**Searching among crystals of space group Cm for a given effective hole mass**

Which of 11 crystals of space group Cm has an effective hole mass of 0.364 mₑ, to within 0.020 mₑ? To answer this, the effective hole mass is calculated for one candidate at a time, with LDA in VASP. Before these calculations, the structures were relaxed with PBEsol. Each candidate's band gap, known from earlier work of this kind, is given in the table that follows.

| candidate | band gap (eV) |
|---|---|
| MgZn3Hg2S6 | 0.8 |
| Zn3HgS4 | 1.0 |
| Zn3HgTe4 | 0.5 |
| Mg2ZnHgTe4 | 0.8 |
| Al2In6SbAsP6 | 0.4 |
| Si9Ge | 0.5 |
| Mg2ZnPbTe4 | 1.0 |
| Al3GaO6 | 3.9 |
| Al5BP6 | 1.1 |
| Zn3HgSe4 | 0.4 |
| In5BP6 | 0.5 |

Within crystals of space group Cm, earlier calculations suggest that a larger band gap usually comes with a larger effective hole mass. That tendency guides which candidate is tried next. The search begins with Zn3HgTe4, for which the calculation gives 0.129 mₑ. The result is below the target. We therefore move to a larger band gap and take MgZn3Hg2S6 (0.8 eV), which gives 0.352 mₑ. This crystal is therefore the one we were looking for, and no further candidates need checking.